Selecting among crystals that contain nitrogen by density

The question is which of 12 crystals that contain nitrogen has a density of 5.63 g/cm³, within 0.07 g/cm³. The density is calculated for one candidate at a time, with PET-MAD-S 1.6+D3(BJ) in UPET 0.3.1.

Before the search, the mean atomic mass is known for all candidates. Here are the values.

```json
[
  {"candidate": "BaCaNCl (R3m)", "mean atomic mass (u)": 56.7},
  {"candidate": "B4P3N (Pmm2)", "mean atomic mass (u)": 18.8},
  {"candidate": "ScAl2InN4 (R-3m)", "mean atomic mass (u)": 33.7},
  {"candidate": "YSc2N3 (Immm)", "mean atomic mass (u)": 36.8},
  {"candidate": "Zr2SN2 (P6_3/mmc)", "mean atomic mass (u)": 48.5},
  {"candidate": "ScGaN2 (C2/m)", "mean atomic mass (u)": 35.7},
  {"candidate": "ZrSi2N4 (P2_1/m)", "mean atomic mass (u)": 29.1},
  {"candidate": "YScAlN3 (P3m1)", "mean atomic mass (u)": 33.8},
  {"candidate": "Sc2Al2GaN5 (C2/m)", "mean atomic mass (u)": 28.4},
  {"candidate": "AlGa3In4N8 (Pm)", "mean atomic mass (u)": 50.5},
  {"candidate": "YScAl2N4 (Pmm2)", "mean atomic mass (u)": 30.5},
  {"candidate": "YSc2Al2N5 (C2/m)", "mean atomic mass (u)": 30.3}
]
```

Earlier results for crystals that contain nitrogen show a pattern. Those with a higher mean atomic mass mostly have a higher density. This guides our choice among them.

The first crystal tried is B4P3N. The result is 3.09 g/cm³.

The value lies below the target. So the next candidate should have a higher mean atomic mass. We take Zr2SN2, whose mean atomic mass is 48.5 u. The result is 5.59 g/cm³.

The result lies within the tolerance. So this is the crystal sought.